This search concerns Al2O3 (R-3c). We want the share of Al replaced by In at which its volume per atom is 9.9 Å³, within 0.1 Å³. All runs use revPBE+D3(BJ) in SIESTA. Pick the setting from this list: 0, 25, 50, 75 and 100 %. Other values cannot be run.

The search starts at 75 %, with a result of 11.9 Å³. The result is above the target. To find the direction, we run at 50 %. This gives 10.2 Å³. The result moved toward the target but did not reach it. So we go on to 25 % and get 9.5 Å³. The closest result is 10.2 Å³, from 50 %. It is still outside the tolerance. The target 9.9 Å³ lies between the results for the neighbours 25 % and 50 %. A straight line between these results crosses the target at about 39 %.